The biaxial strain in its plane at which HfSnSe2S2 (single layer) reaches the wanted mean nearest-neighbour distance

To find the biaxial strain in its plane at which HfSnSe2S2 (single layer) has a mean nearest-neighbour distance of 2.617 Å (within 0.001 Å), I did a series of SevenNet-l3i5 runs with SevenNet 0.13.0. The set-up only allows runs at -1.6, -0.8, 0, +0.8 and +1.6 %, so I can't check any intermediate values.

To begin with I did a run at 0 % and got 2.623 Å.

Because stretching a crystal usually moves its atoms apart, a value that is too high tells you which side of the range to search. I therefore went to -0.8 % and got 2.617 Å. That falls within the tolerance, so no further runs were needed.